The aim is to locate the biaxial strain in the (001) plane for which BaFe2As2 (I4/mmm) has a density of 6.724 g/cm³, accurate to 0.007 g/cm³, and MACE 0.3.16 calculations at the MACE-MPA-0 level serve this purpose. It should be kept in mind that the available settings are limited to -1.2, 0, +1.2 and +2.4 %.

The search begins at 0 %, where the result is 6.768 g/cm³. The result so far was too high, and since stretching a crystal usually lowers its density, the next run used +2.4 %, which gave 6.666 g/cm³.

On a linear estimate the target lies at about +1.0 %, and at +1.2 %, the nearest setting available, one obtains 6.724 g/cm³. The result is therefore close enough to the target, and the search concluded after three runs.